The aim is to find the strain along [1-100] under uniaxial stress at which the volume per atom of HfVCN (R3m) equals 10.41 Å³ to within 0.01 Å³. I use PET-MAD-S 1.6 calculations carried out with UPET. Calculations were feasible at -1.5, -0.75, 0, +0.75 and +1.5 % and at no other setting.

I start at -1.5 % and obtain 10.34 Å³.

At this point my result was too low. It is known that stretching a crystal usually gives it more volume, so the next setting I chose was 0 %, and it yielded 10.41 Å³. This is close enough to 10.41 Å³ to meet the tolerance, and I stopped there.